# Finding the pressure that gives ZrHfO4 (P-4m2) its wanted lattice parameter c

At which pressure does the lattice parameter c of ZrHfO4 (P-4m2) reach 5.067 Å, within 0.008 Å? Calculations with PBEsol in VASP 6.6.1 answer this. The available runs use 0, 4, 8, 12 and 16 GPa, and nothing lies in between.

The search begins at 12 GPa, which gives 5.028 Å.

So far the value is too low. We know that pressure usually shortens the lattice parameters. This points to 8 GPa as the next setting, and it yields 5.065 Å.

The search ends here, since the result matches 5.067 Å within the tolerance.